The aim of this search is to identify, among 9 crystals that contain nitrogen, one whose minimum direct gap equals 5.924 eV to within 0.200 eV. Each candidate was calculated individually with Quantum ESPRESSO at the PBEsol+D3(BJ) level.

Known values of mean atomic mass for the candidates are collected in the table below.

\begin{tabular}{lr}
\hline
candidate & mean atomic mass (u) \\
\hline
AlBN2 (P-6m2) & 16.45 \\
N2O (Pnma) & 14.67 \\
AlBN2 (P3m1) & 16.45 \\
CsLiSnN2 (P-4m2) & 57.31 \\
GaAlN2 (P-4m2) & 31.18 \\
Al4SeCN2 (I-42m) & 28.37 \\
P3N5 (Imm2) & 20.37 \\
AlN (wurtzite) & 20.49 \\
SiC2N4 (Pn-3m) & 15.45 \\
\hline
\end{tabular}

Among crystals that contain nitrogen, a higher mean atomic mass has in earlier results mostly gone with a smaller minimum direct gap. The selection of candidates was guided accordingly.

The calculation for CsLiSnN2, the first candidate, gives 0.935 eV. The value lies below the target. The next candidate, AlN, has a lower mean atomic mass of 20.49 u and yields 4.219 eV. Since the result is too low, a candidate with a lower mean atomic mass was selected, namely N2O (14.67 u), which gives 5.947 eV. This crystal is therefore the one sought, and the search ends here.